The goal is a density of 3.535 g/cm³, within 0.200 g/cm³. We test 9 crystals that contain vanadium one by one, using r2SCAN+D3(BJ) in the unnamed code. The mean atomic mass is known for every candidate. It is listed below.

```
candidate  structure  mean atomic mass (u)
VMo3Te2S6         Pm                 65.53
Sc2TaVO8         I-4                 37.48
VMo3S8          Imm2                 49.61
V2Pd3S8        P-3m1                 52.12
VMo3Te8           Pm                113.30
HfV3N4        I4/mmm                 48.42
Na3V6N11        P4bm                 26.43
TiVSi4          Amm2                 35.19
VAgO3          Fd-3m                 41.36
```

Among crystals that contain vanadium, those with a higher mean atomic mass mostly have a higher density, according to earlier results. The search uses this trend.

We start with VMo3S8. It gives 4.677 g/cm³. Too high, so a crystal with a lower mean atomic mass is tried: TiVSi4, at 35.19 u, which gives 4.431 g/cm³. Since the value is too high, we try Na3V6N11. Its mean atomic mass of 26.43 u is lower. The result is 3.228 g/cm³. The search ended without a match. The results so far and the search rule place the wanted mean atomic mass between 26.43 u and 35.19 u. No untried candidate falls in that range. The closest result was that of Na3V6N11, at 3.228 g/cm³.